## Estimated Vickers hardness search among crystals of two elements

Task: find which of 12 crystals of two elements has an estimated Vickers hardness of 6.2 GPa, within 0.5 GPa. Estimated Vickers hardness calculated one candidate at a time with PBEsol in SIESTA. Bulk modulus for each candidate, from earlier calculations:

```
candidate    structure  bulk modulus (GPa)
Si2Sn             P3m1                  67
AlN        zinc blende                 199
Si11Sn           P-4m2                  87
Si3Sn            P-4m2                  74
SiGe3            P-4m2                  74
AlSb       zinc blende                  54
InSb       zinc blende                  44
AlP           wurtzite                  84
Ge3C5            P-43m                 221
InP           wurtzite                  66
GaP               R-3m                  76
GaSb          wurtzite                  50
```

Previous results for crystals of two elements: higher bulk modulus, mostly higher estimated Vickers hardness. Used to order the candidates.

First candidate: GaP. Estimated Vickers hardness: 7.6 GPa.

Above target, so lower bulk modulus next: InP, bulk modulus 66 GPa, gives 4.7 GPa.

This is too low, so the next candidate has a higher bulk modulus: Si3Sn, with 74 GPa. It gives 6.9 GPa.

Above target. The next candidate, Si2Sn, has a lower bulk modulus of 67 GPa and returns 6.3 GPa.

Accepted as the crystal looked for. Total: four runs.